## NiPtO4 (P-3m1): adjusting strain along [0001] under uniaxial stress to reach a target density

Target: a density of 7.931 g/cm³ for NiPtO4 (P-3m1), with a tolerance of 0.010 g/cm³. The setting to vary is the strain along [0001] under uniaxial stress, and the calculations use rVV10 in the unnamed code. The settings available for the runs are -3, -2, -1 and 0 %, and no others.

At -2 %, the first result is 8.065 g/cm³. Our value is too high, and stretching a crystal usually lowers its density. The search therefore moves to -1 %, where we get 8.000 g/cm³.

Following a straight line through the two latest results, the target should lie near +0.1 %. The run at 0 %, the nearest setting, gives 7.933 g/cm³. This meets the target of 7.931 g/cm³ within the tolerance. The search is complete.

All runs so far are collected in the following table, in chronological order.

```
strain (%)  density (g/cm³)
-2                    8.065
-1                    8.000
0                     7.933
```